The band gap of CuAgGeS3 (Cm) should come to 0.669 eV, give or take 0.006 eV. We vary the biaxial strain in the (001) plane and compute the band gap with HSEsol in VASP. The structures were relaxed beforehand with PBEsol. Calculations exist for -2.25, -1.5, -0.75 and 0 % and for no other settings.

At 0 %, the first run gives 0.581 eV. After a first run at the end of the range that came out too low, only one direction is left. -0.75 % gives 0.626 eV. From the last two runs, a straight line hits the target at roughly -1.47 %. At -1.5 %, the closest setting, the result is 0.667 eV. This is within the tolerance, so the search ends.